I looked for the share of S replaced by O that brings the mean nearest-neighbour distance of BeS (zinc blende) to 1.6935 Å, within 0.0200 Å, using AM05 in VASP 6.6.1. Keep in mind that runs are only possible at 0, 25, 75 and 100 %, so the answer has to be one of those settings.

At 100 %, the first calculation comes out at 1.6489 Å. That first value was too low, and because it came from the setting at the edge of the range, there's just one direction left to try. 25 % came next and gave 1.8762 Å. A straight-line fit to the last two runs points to about 85 %. The nearest setting is 75 %, with a result of 1.7522 Å. The target of 1.6935 Å falls between the results for 75 % and 100 %, two neighbouring settings, yet neither one is close enough. 100 % comes nearest at 1.6489 Å. Interpolating linearly between them puts the target at roughly 89 %.